**Finding the share of P replaced by N that gives GaP (zinc blende) a chosen maximum zone-centre vibration frequency**

PBEsol calculations in VASP are used to find the share of P replaced by N at which the maximum zone-centre vibration frequency of GaP (zinc blende) equals 666 cm⁻¹ to within 20 cm⁻¹. Runs are available at 0, 25, 50, 75 and 100 % and at no other settings.

We begin at 0 % and obtain 359 cm⁻¹. With the starting setting at the edge of what is available and its result below the target, the search can only proceed in one direction. It moves to 25 %, where the calculation returns 465 cm⁻¹. The linear estimate from the last two runs is about 72 %. The nearest setting we can use is 75 %, and it gives 551 cm⁻¹. The last step went the right way but not far enough, so the next run is at 100 %, further on. It gives 668 cm⁻¹. This is within the tolerance, so the search is complete. By interpolation, the setting for exactly 666 cm⁻¹ lies at about 99.6 %.